Calculations with PBE+D3(BJ) in the unnamed plane-wave code locate the strain along [11-20] under uniaxial stress at which the minimum direct gap of WS2 (P6_3/mmc) comes to 1.725 eV, accepting a deviation of 0.008 eV. We compute this quantity only at 0, +1, +2 and +3 %.

Starting at 0 %, we obtain a value of 1.831 eV. Because the first run sits at an extreme setting and its value exceeds the target, every remaining candidate lies on one side. The next run uses +2 % and yields 1.722 eV. This run satisfies the tolerance and completes the search.